Finding the shear strain between [110] and [001] that gives InN (zinc blende) a desired band gap

Calculations with HSEsol in VASP 6.6.1 are used to determine the shear strain between [110] and [001] at which InN (zinc blende) reaches a band gap of 0.37 eV, allowing a deviation of 0.01 eV. Calculations are available only at 0, +2.25, +4.5 and +6.75 %, so the answer can be given only in terms of these settings.

The first run, at 0 %, gives 0.55 eV. The opening run used a setting at the limit of the range, and its value turned out to be too high. This left only one side of the range open, so the search moved on to +2.25 %, where the value was 0.50 eV. A straight line through the last two runs reaches the target at about +8.1 %. The nearest available setting is +6.75 %, which gives 0.37 eV. No further calculation is required, as this result already lies within the tolerance.